The question was which of these 12 crystals of space group P4/mmm that contain chlorine has a Debye temperature of 253 K, give or take 9 K. I ran the candidates one by one with PBEsol in Quantum ESPRESSO. Below is what earlier calculations give for the volume per atom of each candidate.

| candidate | volume per atom (Å³) |
|---|---|
| K2HCl | 27.417 |
| K2ClF | 25.610 |
| Ag2BrCl | 21.605 |
| K2PtCl4 | 28.221 |
| BaSrCl4 | 29.573 |
| Na2BrCl | 24.194 |
| CsPbBrCl2 | 37.138 |
| Rb2ClF | 29.787 |
| Tl2BrCl | 28.418 |
| RbAgCl2 | 27.055 |
| Li6BrClO2 | 11.768 |
| Na2ClF | 17.905 |

For crystals of space group P4/mmm that contain chlorine, earlier results show a clear trend. A larger volume per atom usually means a lower Debye temperature. So I picked candidates with that in mind.

I started with K2PtCl4, which gave 170 K.

That is too low, so I picked a crystal with a smaller volume per atom: Na2BrCl, at 24.194 Å³. It gave 254 K.

This one fits, so I stopped here.